Finding the share of Ga replaced by Al at which Ga4AsP3 (Cm) reaches a given refractive index

Question: which share of Ga replaced by Al gives Ga4AsP3 (Cm) a refractive index of 3.031, to within 0.020? Runs with the unnamed plane-wave code at the r2SCAN level settle it. No setting other than 0, 25, 50, 75 and 100 % can be run.

The first run, at 50 %, gives 2.933.

Since the value is too low and one run leaves the direction open, we test 25 % and get 3.035.

The result is within tolerance, which ends the search after two runs.